At which pressure does the lattice parameter c of Sb (R-3m) come to 11.105 Å? The tolerance is 0.010 Å. Runs are done with PBE+D3(BJ) in CP2K. The choice is limited to 0, 0.5, 1 and 2 GPa. Runs at other settings are not possible.

The first run is at 0 GPa. It gives 11.182 Å.

The value so far is too high. It is known that pressure usually shortens the lattice parameters. So the next setting is 0.5 GPa. It gives 11.106 Å. This is close enough. The search is complete after two runs.